The Debye temperature across crystals of four elements: a search for a set value

Which of 13 crystals of four elements has a Debye temperature of 303 K, within 9 K, is determined by calculating the Debye temperature of one candidate at a time with GFN1-xTB in tblite. The candidates and their mean nearest-neighbour distance, known from earlier calculations, are as follows.

```
candidate    structure  mean nearest-neighbour distance (Å)
Si5Ge2Sn2C          Cm                                 2.26
Al2Ga3InP6          Pm                                 2.42
B5SbAs2P2          R3m                                 2.02
In6SbAs2P3        P31m                                 2.61
Ga5InAs3P3        P31m                                 2.45
Ga3InAsP3         P3m1                                 2.45
HfSi4GeN8           P1                                 1.78
Al8As4P3N          R3m                                 2.27
Al2In3AsP4          Cm                                 2.44
HfTi5C2N2           C2                                 2.05
Al2In2AsP3        Cmm2                                 2.43
Ga2InAs2P         Imm2                                 2.44
Al2Ga4As3P3         Cm                                 2.42
```

Within crystals of four elements, earlier results associate a larger mean nearest-neighbour distance mostly with a lower Debye temperature, which guides the choice.

In6SbAs2P3 is calculated first. Its Debye temperature is 203 K. With the value too low, the next choice is Al2Ga3InP6, whose mean nearest-neighbour distance of 2.42 Å is smaller. The calculation gives 379 K. With the value too high, the next choice is Ga5InAs3P3, whose mean nearest-neighbour distance of 2.45 Å is larger. The calculation gives 309 K. The value is within the tolerance of the target, so this is the crystal that was looked for, and three runs were needed.